**Search over the share of P replaced by Sb for a target density of InP (zinc blende)**

The question was at which share of P replaced by Sb InP (zinc blende) would have a density of 5.100 g/cm³, to within 0.050 g/cm³. Calculations with r2SCAN in VASP were used to answer it. We were able to run the calculations at 0, 25, 50, 75 and 100 % and at no other settings.

At 25 %, the first calculation gave 5.008 g/cm³. The value was below the target. Since one run could not show the direction, a second run was made at 75 %, which gave 5.439 g/cm³. The target lay between the results at 25 % and 75 %, so the next run was at 50 %, between the two. It gave 5.252 g/cm³. The search stopped with no setting inside the tolerance. Between the neighbouring settings 25 % and 50 % the result passed 5.100 g/cm³, but neither point was near enough. The closest was 25 %, which gave 5.008 g/cm³. Drawing a straight line between the two results gave roughly 34 % for the target.